Determination of the pressure at which HfCl3 (P6_3/mcm) attains a prescribed volume per atom

The task is to find the pressure at which the volume per atom of HfCl3 (P6_3/mcm) reaches 24.058 Å³, within 0.100 Å³. This is answered by calculations with PBE+D3(BJ) in GPAW 26.7.0. The settings for which runs can be made are limited to 0, 0.5, 1, 1.5 and 2 GPa. Values between or beyond these cannot be calculated.

The search begins at 1.5 GPa, where the result is 23.653 Å³. With the value too low, the choice of the next setting follows from physics: pressure lowers the volume per atom. The run at 0.5 GPa gives 24.684 Å³. Taking the last two runs and assuming a straight line, the target is expected near 1.11 GPa. The nearest possible setting is 1 GPa, and it gives 24.122 Å³. This result is acceptable within the tolerance, which ends the search.

All of the runs discussed above appear in the following table, in chronological order.

\begin{tabular}{lr}
\hline
pressure (GPa) & volume per atom (Å³) \\
\hline
1.5 & 23.653 \\
0.5 & 24.684 \\
1 & 24.122 \\
\hline
\end{tabular}